Which of 14 crystals that contain tin has a band gap of 0.5 eV, within 0.1 eV? To answer this, HSE06 calculations in PySCF 2.15.1 were run for one candidate at a time. The calculations used structures relaxed beforehand with PBE+D3(BJ). For all candidates, the mean atomic mass was known beforehand:

| candidate | structure | mean atomic mass (u) |
|---|---|---|
| SnSeS | Cc | 76.6 |
| HfSnSe2S2 | P2/m | 86.5 |
| HgSnSe2 | Cm | 119.3 |
| SnO2 | CdI2 type | 50.2 |
| SnSeS | I2_12_12_1 | 76.6 |
| SnSeS | P6_3mc | 76.6 |
| SnSeS | P-3m1 | 76.6 |
| HfSnSe2S2 | Pm | 86.5 |
| ZrSnSe3S | P3m1 | 79.8 |
| MoSnS4 | P-6m2 | 57.1 |
| PtSnSe2S2 | Pm | 89.3 |
| TiSnS4 | P-3m1 | 49.1 |
| PtSnS4 | P2/m | 73.7 |
| SnSe2 | P6_3mc | 92.2 |

Among crystals that contain tin, a higher mean atomic mass had mostly gone with a smaller band gap in earlier results. The search used this as a guide, within crystals that contain tin only.

The first calculation, for SnSe2, returned 0.7 eV. Too high. A higher mean atomic mass was sought, and HgSnSe2, at 119.3 u, gave 0.5 eV. This crystal met the target, so the search stopped here.